We sought the pressure at which the lattice parameter c of Al2SbP (R3m) reaches 20.5011 Å, within 0.0100 Å, using RPBE calculations in VASP 6.6.1. Within this study, runs can be made at 0, 0.5, 1 and 2 GPa and at no other setting.

Starting from 0 GPa, we obtain 20.5504 Å. At this stage the result was too high. It is known that pressure usually shortens the lattice parameters, so 1 GPa was chosen next, giving 20.4446 Å. From a straight line through the two most recent points, the target lies at roughly 0.47 GPa. At 0.5 GPa, the closest setting available, we obtain 20.4963 Å. This lies within the tolerance, and the search for 20.5011 Å ended after three runs.